**Screening of crystals of space group P2_1 by Debye temperature**

A crystal with a Debye temperature of 425.88 K, to within 10.00 K, is to be found among 10 crystals of space group P2_1. Each candidate is calculated in turn with PET-OMat-S in UPET. Known values of the mean atomic mass for the candidates are given in the following table.

```
candidate  mean atomic mass (u)
NiPdSi2                    55.3
CoIrSi2                    76.8
Pd2Sb2PI                  102.4
CrCoGe2                    64.0
HfVO4                      48.9
Ni2SiGe                    54.5
Pd2SiGe                    78.4
CoRuSi2                    54.0
Pt2SiGe                   122.7
CoPtSiGe                   88.7
```

A trend known from earlier results for crystals of space group P2_1 was used: a higher mean atomic mass mostly goes with a lower Debye temperature.

For the first candidate, Pt2SiGe, a value of 245.37 K is found. A crystal with a lower mean atomic mass is required, as the last value is too low. CoPtSiGe, whose mean atomic mass is 88.7 u, yields 295.72 K. The last value lies below the target. Moving to a lower mean atomic mass, CrCoGe2 (64.0 u) is calculated, and 424.01 K is obtained. The target of 425.88 K is matched within the tolerance by this crystal, and the search was closed after three runs.